## Finding the strain along [100] under uniaxial stress that gives LaYAl2O6 (I-42m) a chosen band gap

This section records a search for the strain along [100] under uniaxial stress at which the band gap of LaYAl2O6 (I-42m) equals 3.61 eV to within 0.01 eV. All runs used PBE+rVV10L in VASP. The crystal structures come from an earlier relaxation with PBEsol. Only the settings -1.6, -0.8, 0, +0.8 and +1.6 % are open to calculation here.

The first run, at +0.8 %, gives 3.68 eV. This is above the target. To learn which way to go, I made a second run at −0.8 % and obtained 3.61 eV. That result lies close enough to the target of 3.61 eV, and the search stops after two runs.